The question is at which pressure the density of Pd (diamond) reaches 8.47 g/cm³, within 0.05 g/cm³. Calculations with PBEsol in the unnamed code answer it. Each run must use one of the settings -2, -1, 0, 0.3, 0.7, 1.5, 3, 5, 7.5 and 10 GPa.

A first calculation at 0 GPa yields 7.69 g/cm³. It is known that pressure raises the density. The value reached so far is too low. The next run therefore uses 3 GPa. Its result is 7.95 g/cm³.

Drawing a straight line through the last two results gives about 9.00 GPa. The closest setting available is 10 GPa. It yields 8.45 g/cm³. The result matches the target of 8.47 g/cm³ within the tolerance. The search stops after three runs.